Calculations with PET-OMAD-S in UPET 0.3.1 serve to find the pressure that brings the lattice parameter a of NiSi (Pnma) to 4.97 Å, to within 0.01 Å. Calculations are available only at 0, 5, 10, 15 and 20 GPa, so the answer must be chosen from these settings.

In the first run, at 0 GPa, the value obtained is 5.10 Å.

It is known that pressure usually shortens the lattice parameters. The present value is too high, so the search moves to 5 GPa and obtains 5.04 Å.

A straight line through the last two runs reaches the target near 10.8 GPa. The nearest available setting, 10 GPa, gives 4.97 Å.

The target of 4.97 Å is thereby reached within the tolerance, after three runs in total.